Runs with PBE+D3(BJ) in the unnamed code are made on 12 crystals that contain platinum, one candidate at a time, to find one with a Young's modulus of 80 GPa to within 2 GPa.

For each candidate, the formation energy from previous calculations is listed below.

| candidate | structure | formation energy (eV/atom) |
|---|---|---|
| PtReS4 | P2/m | -0.339 |
| PtSnS4 | P2/m | -0.524 |
| TiPtSe2S2 | Pm | -0.801 |
| PtTeSe | P3m1 | -0.380 |
| VPtS4 | P2/m | -0.614 |
| PtSeS | P3m1 | -0.419 |
| HfPtS4 | P2/m | -0.989 |
| PtSnSe2S2 | P3m1 | -0.409 |
| ZrPtSe2S2 | Pm | -0.895 |
| PtTe2 | CdI2 type | -0.392 |
| ZrHf2PtS8 | P-1 | -1.302 |
| PtW3Se6S2 | P3m1 | -0.464 |

For crystals that contain platinum, earlier data show a higher Young's modulus mostly accompanying a higher formation energy. That trend informs which candidate comes next.

We begin with PtSeS. Its Young's modulus is calculated as 115 GPa. Too high. Moving to a lower formation energy, we try HfPtS4 (-0.989 eV/atom), which gives 62 GPa. Linear estimate from the last two results: a formation energy of about -0.795 eV/atom. The closest remaining candidate is TiPtSe2S2, at -0.801 eV/atom, which gives 72 GPa. By a linear estimate the target sits at a formation energy of about -0.651 eV/atom, so the next candidate is VPtS4, with -0.614 eV/atom, the nearest of those left. Result: 80 GPa. This is within tolerance, so the answer is VPtS4, with 80 GPa against a target of 80 GPa. In all, four runs were needed.